Screening crystals that contain sulfur for a chosen effective electron mass

Here 14 crystals that contain sulfur are screened for an effective electron mass of 0.17 mₑ, with a tolerance of 0.02 mₑ, by calculating one candidate after the other with PBE in Quantum ESPRESSO. From earlier calculations, the minimum direct gap of each candidate is already known:

| candidate | structure | minimum direct gap (eV) |
|---|---|---|
| Zn2CdTeS2 | Imm2 | 0.6 |
| Mg3Cd2TeS4 | R3m | 0.4 |
| CsInSO | Pmm2 | 0.5 |
| AlGa2InS6 | R3 | 0.9 |
| Cd2SeS | Pmn2_1 | 0.6 |
| InS | Pnnm | 1.7 |
| Ga2CdS4 | I-4 | 2.1 |
| LaLuSO2 | P3m1 | 2.9 |
| Mg5SeS4 | R3m | 2.7 |
| Sc4CdAs4S | R3m | 1.4 |
| NaLiTaNbS6 | R3 | 1.0 |
| Mg2ZnCdS4 | I-42m | 2.3 |
| Ba2SnS4 | Ama2 | 2.4 |
| Ba2SI2 | Ibam | 2.8 |

In earlier results for crystals that contain sulfur, those with a larger minimum direct gap have mostly had a larger effective electron mass as well, and this guides the choice here.

Starting with Ba2SI2, the calculation gives 0.62 mₑ.

As the result lies above the target, the search continues with Ba2SnS4, where the minimum direct gap is smaller at 2.4 eV, and obtains 0.50 mₑ.

Drawing a straight line through the two most recent results suggests a minimum direct gap near 1.3 eV, so the next candidate is Sc4CdAs4S, with 1.4 eV, which yields 3.78 mₑ.

For Sc4CdAs4S the value went the wrong way despite the rule of thumb, which shows that the minimum direct gap alone does not decide the outcome. Even so, the search goes on. Being too high, this calls for a candidate with a minimum direct gap that is smaller. Mg3Cd2TeS4, at 0.4 eV, gives 0.17 mₑ.

Since this meets the target value 0.17 mₑ, the search is finished.